There are 13 crystals that contain tantalum to choose from. We want one with a mean nearest-neighbour distance of 2.50 Å, give or take 0.02 Å. We calculate one candidate at a time with PBE+D3(BJ) in the unnamed code.

The table below gives the known mean atomic mass of every candidate.

\begin{tabular}{lrr}
\hline
candidate & structure & mean atomic mass (u) \\
\hline
TaS2 & Pa-3 & 82 \\
TaBiC2 & P6\_3mc & 103 \\
HfTaSe4 & P2/m & 113 \\
TaSe2 & Pa-3 & 113 \\
TaBiTe2Se2 & P3m1 & 134 \\
TaSeS & P-6m2 & 97 \\
LiTa2O5 & Pmmn & 56 \\
TaW3Te2S6 & P3m1 & 98 \\
Ta2W2Se7S & P3m1 & 110 \\
TaVS5 & Pmm2 & 56 \\
TaRhTe4 & Pmn2\_1 & 132 \\
TaS2 & fluorite & 82 \\
Ta2W2Se5S3 & P3m1 & 102 \\
\hline
\end{tabular}

The choice was guided by earlier results for crystals that contain tantalum. In that group, those with a higher mean atomic mass mostly have a larger mean nearest-neighbour distance.

We start with HfTaSe4. The result is 2.61 Å. Since the result is too high, we look for a lower mean atomic mass. Ta2W2Se5S3 has 102 u. Its result is 2.51 Å. It meets the target within the tolerance. The search needed two runs to find this crystal.